The question was which of 11 crystals of space group C2/m has a formation energy of -2.21 eV/atom, within 0.09 eV/atom. The formation energy had to be calculated with PBE in Quantum ESPRESSO 7.5 for one candidate at a time.

The table below lists the mean nearest-neighbour distance of each candidate, as known from earlier calculations.

```
candidate  mean nearest-neighbour distance (Å)
Ta2Zn2O7                                1.8944
Fe6Co                                   2.4591
GaAuS2                                  2.5104
Mg3Zn2O5                                2.1303
ReW4                                    2.7303
Pb4Te2SeS                               3.1056
TaNbC2                                  2.2287
Zr2TiN3                                 2.2127
Ge3Sn4                                  2.9288
NaSc2AuO4                               2.0777
HfTi                                    2.9794
```

To choose the next candidate, I relied on earlier results for crystals of space group C2/m: those with a larger mean nearest-neighbour distance mostly show a higher formation energy.

I began with Pb4Te2SeS, whose formation energy came out as -0.47 eV/atom.

As the value was too high, I moved to Fe6Co, whose mean nearest-neighbour distance of 2.4591 Å is smaller. It gave -0.02 eV/atom.

Against the rule of thumb, Fe6Co took the value away from the target, which shows that the mean nearest-neighbour distance is not all that counts. The search continued from there. To bring the value down, the next crystal needed a smaller mean nearest-neighbour distance. I took Ta2Zn2O7, with 1.8944 Å, and the result was -2.25 eV/atom.

This is the crystal sought. The search took three runs in total.